Selecting a crystal by its formation energy from among crystals that contain gallium

Calculations with PBE+U in VASP 6.6.1 are used to identify which of 11 crystals that contain gallium has a formation energy of -2.75 eV/atom, to within 0.07 eV/atom. They are done one candidate at a time.

For all candidates, the mean atomic mass is known in advance:

| candidate | structure | mean atomic mass (u) |
|---|---|---|
| Gd2Al15Ga3Pd6 | R32 | 60 |
| SmEu2Ga11 | C2/m | 87 |
| Eu2Ga8Fe | P4/mmm | 83 |
| GdGa3B4O12 | R32 | 30 |
| Eu3Ga2Fe6 | Im-3m | 85 |
| EuGaIn4Au | Pnma | 125 |
| EuGa2Ir2 | P4/nmm | 135 |
| GaNi2PO6 | Cmcm | 31 |
| MnGaNiO4 | Imma | 35 |
| MgGa3CoO7 | Cmme | 34 |
| Gd4Ga12Pt | Im-3m | 98 |

Earlier results for crystals that contain gallium show that those with a higher mean atomic mass mostly have a higher formation energy. This guides the choice of the next candidate.

The calculation for MnGaNiO4, the first candidate, yields -1.80 eV/atom. This is too high, so a crystal with a lower mean atomic mass is chosen next: GdGa3B4O12, with a mean atomic mass of 30 u. It gives -2.77 eV/atom. The result falls within the tolerance, and the search among the crystals stops here after two runs.